## Finding the share of Na replaced by K at which NaN3 (C2/m) reaches a target maximum zone-centre vibration frequency

Here is how I found the share of Na replaced by K at which NaN3 (C2/m) has a maximum zone-centre vibration frequency of 2242.24 cm⁻¹, to within 3.00 cm⁻¹. All runs were done with PBEsol in VASP. Runs are possible only at 0, 33.3, 66.7 and 100 %, so that is the set of settings to choose from.

I started at 0 % and got 2249.36 cm⁻¹.

With the first run at the very end of the range and its value too high, there was just one direction left to go. 66.7 % came next and gave 2217.96 cm⁻¹.

I then tried 33.3 %, between 0 % and 66.7 %, since the target lies between the results at those two settings. The result was 2233.55 cm⁻¹.

The search ended without a match. The target of 2242.24 cm⁻¹ lies between the results for the neighbouring settings 0 % and 33.3 %, but neither comes within the tolerance. 0 % is the closer one, giving 2249.36 cm⁻¹. Interpolating linearly between the two, the target would be reached at about 15 %.